## Selection from crystals that contain aluminium by minimum direct gap

The minimum direct gap is to be calculated, candidate by candidate, for 10 crystals that contain aluminium until one matches 1.3 eV within 0.1 eV. All runs use LDA in CP2K. These calculations start from structures relaxed with rev-vdW-DF2.

The table lists each candidate with its known mean atomic mass.

| candidate | structure | mean atomic mass (u) |
|---|---|---|
| AlB5N6 | Amm2 | 14 |
| Al3B5P8 | Pmm2 | 24 |
| AlBCO | P3m1 | 16 |
| AlB5P2N4 | Cm | 17 |
| YAlBN3 | Cmcm | 28 |
| AlIn2N3 | Cmcm | 50 |
| AlB3N4 | Pmm2 | 14 |
| AlBN2 | Pmm2 | 16 |
| Al3B3PN5 | P-6m2 | 18 |
| AlB2P3 | Cmcm | 24 |

Earlier results for crystals that contain aluminium show that a higher mean atomic mass mostly goes with a smaller minimum direct gap, which guides the choice of candidates.

Starting with Al3B5P8, we obtain a minimum direct gap of 1.0 eV.

The value is too low. Next comes Al3B3PN5, with a lower mean atomic mass of 18 u, giving 0.2 eV.

The rule of thumb fails for Al3B3PN5, whose result moved away from the target. The mean atomic mass alone does not decide the outcome. To raise the result, the search moves to a lower mean atomic mass with AlB5N6 (14 u), which gives 2.9 eV.

Too high: the next candidate needs a higher mean atomic mass. AlB5P2N4, at 17 u, yields 1.3 eV.

The search ends with AlB5P2N4, whose result of 1.3 eV matches 1.3 eV after four runs.